The question here is at which pressure the density of NaSbF6 (Fm-3m) reaches 3.05 g/cm³, within 0.02 g/cm³, and we answer it with PBEsol calculations in Quantum ESPRESSO. We're limited here, because the only settings available for a run are 0, 1.5, 3 and 6 GPa.

We start at 6 GPa, which gives 3.36 g/cm³. The value so far is too high, and since pressure raises the density, the next setting to try is 3 GPa, which gives 3.16 g/cm³. The linear estimate from the last two runs is about 1.3 GPa. We take 1.5 GPa, as close as we can get, which gives 3.04 g/cm³. That is close enough, and with three runs made the search is finished.

Below, the runs we just went through are gathered into a single table, kept in the order they were done.

```
pressure (GPa)	density (g/cm³)
6	3.36
3	3.16
1.5	3.04
```